**Which of the crystals of space group I-42m has the wanted density**

We look for a density of 5.49 g/cm³, within 0.06 g/cm³, among 10 crystals of space group I-42m. The candidates are calculated one after the other with AM05, run in SIESTA 5.4.2.

We start from what is known. The following table lists the mean atomic mass of each candidate.

```
candidate,mean atomic mass (u)
Al3GaTe4,82.63
Cu2ZnSnS4,54.93
AlCd2AuTe4,119.90
CdCu2PbTe4,119.64
AlCd2CuTe4,103.22
Cu3SbSe4,78.54
AlCd2AgTe4,108.76
Cu3SbS4,55.08
Cu3AsSe4,72.68
Al2GaAsN4,31.83
```

We can make use of earlier results for crystals of space group I-42m. In those, the mean atomic mass and the density mostly rise together, so a higher mean atomic mass points to a higher density.

First in line is AlCd2AuTe4. The calculated density is 6.21 g/cm³. The value is above the target. We therefore choose Al3GaTe4, which has a lower mean atomic mass of 82.63 u, and obtain 5.14 g/cm³. Drawing a straight line through the last two results, we expect the target near a mean atomic mass of 94.82 u. The closest remaining candidate is AlCd2CuTe4 at 103.22 u, and it gives 5.60 g/cm³. The search ends here without a match. Judging by the results so far and the rule that guided the search, the wanted crystal should have a mean atomic mass between 82.63 u and 103.22 u. None of the untried candidates falls in that range. The closest result came from AlCd2CuTe4, at 5.60 g/cm³.